A worked example: the Fermi velocity of TiNbSi2 (Cmmm) as a function of the biaxial strain in the (001) plane

Here we want to know what biaxial strain in the (001) plane brings the Fermi velocity of TiNbSi2 (Cmmm) to 4.11 ×10⁵ m/s, within a tolerance of 0.01 ×10⁵ m/s. Each step is a calculation with PBE+SOC using GPAW. These calculations start from structures that had already been relaxed with PBEsol. You cannot pick any value you like here. Runs are possible at -2.4, -1.2, 0, +1.2 and +2.4 %, and at no other settings.

At -2.4 %, the first run comes out at 4.34 ×10⁵ m/s. At this point the search has one direction open: the first run used an end setting and its value was too high. So -1.2 % is next, and it gives 4.32 ×10⁵ m/s.

Right direction, not far enough. So the next setting is 0 %, and the result is 4.27 ×10⁵ m/s. Using a straight line through the two latest results, the estimate is about +3.8 %. The closest setting we can use is +2.4 %, and it yields 4.11 ×10⁵ m/s. Since this lies within the tolerance, no further runs are needed.